PBE calculations in GPAW are used to find the strain along [0001] under uniaxial stress at which the band gap of Al2AsP (R3m) equals 1.37 eV to within 0.01 eV. Runs are available at -1.5, 0, +1.5 and +3 % and at no other settings.

A first calculation at 0 % returns 1.42 eV.

Since the result is above the target and one run gives no direction, we add a run at +1.5 %, which yields 1.36 eV. This is within the tolerance, so the search is complete.